At which share of S replaced by Te does the mean nearest-neighbour distance of LaS (rock salt) reach 2.9759 Å, within 0.0100 Å? Runs with LDA in Quantum ESPRESSO 7.5 answer this. Runs are restricted to 0, 25, 50, 75 and 100 %, and the search is confined to these settings.

First, 75 %: the run gives 3.1133 Å. That lies above the target. To find the direction, a second run is made at 25 %, and it gives 2.9719 Å. This is within the tolerance. The search is complete after two runs. Exactly 2.9759 Å would fall near 26.4 %, interpolated from the runs.